# Finding the share of S replaced by Se at which FeCo8S8 (Fm-3m) reaches a chosen density

Using SIESTA with PBE, several runs were made to find the share of S replaced by Se at which FeCo8S8 (Fm-3m) has a density of 5.90 g/cm³, allowing a difference of 0.10 g/cm³. No settings other than 0, 37.5, 50, 75 and 100 % can be used in the calculations.

Starting at 37.5 %, the calculated value is 6.13 g/cm³.

The result lies above the target, but with only one run it is not clear which way to move. A second run at 0 % gives 5.60 g/cm³.

In the end, no setting meets the tolerance. The target of 5.90 g/cm³ is bracketed by the neighbouring settings 0 % and 37.5 %, of which 37.5 % is closer, giving 6.13 g/cm³. If the result changes linearly between them, the target would be reached at about 21 %.